Among 12 crystals of space group R-3 that contain oxygen, which reaches a band gap of 2.89 eV to within 0.07 eV? Calculations with GPAW 26.7.0 at the MS2 level, one crystal at a time, decide it. Structures were relaxed beforehand with PBEsol.

The mean atomic mass is already known for all candidates:

```json
[
  {"candidate": "Al6TeO12", "mean atomic mass (u)": 25.3},
  {"candidate": "Al6WO12", "mean atomic mass (u)": 28.3},
  {"candidate": "Ga2O3", "mean atomic mass (u)": 37.5},
  {"candidate": "AlGaB2O6", "mean atomic mass (u)": 21.4},
  {"candidate": "CaSnB2O6", "mean atomic mass (u)": 27.6},
  {"candidate": "AlCoO3", "mean atomic mass (u)": 26.8},
  {"candidate": "MgGeO3", "mean atomic mass (u)": 29.0},
  {"candidate": "MgSnO3", "mean atomic mass (u)": 38.2},
  {"candidate": "CaAl2SnO6", "mean atomic mass (u)": 30.9},
  {"candidate": "AlGaO3", "mean atomic mass (u)": 28.9},
  {"candidate": "SrSnO3", "mean atomic mass (u)": 50.9},
  {"candidate": "CdSnO3", "mean atomic mass (u)": 55.8}
]
```

The choice is guided by earlier results for crystals of space group R-3 that contain oxygen: where the mean atomic mass is higher, the band gap is mostly smaller.

We start with Al6TeO12, which gives 3.89 eV. Too high. Next is Ga2O3, with the higher mean atomic mass of 37.5 u, giving 2.91 eV. The result is within tolerance, so this is the crystal sought, and the search ends after two runs.